Search over pressure for a given volume per atom of FeNiB (Ima2)

The runs below seek the pressure at which FeNiB (Ima2) has a volume per atom of 8.653 Å³, within 0.030 Å³. All of them were carried out with PET-OMat-S in UPET. Because runs are possible only at 0, 4, 8 and 16 GPa, any setting outside this list lies beyond what the data set can address.

Starting at 0 GPa, the value obtained is 8.918 Å³. The value so far was too high, and since pressure lowers the volume per atom, the search moved to 8 GPa, which gave 8.637 Å³. This is within the tolerance of the target, so the search ended here after two runs.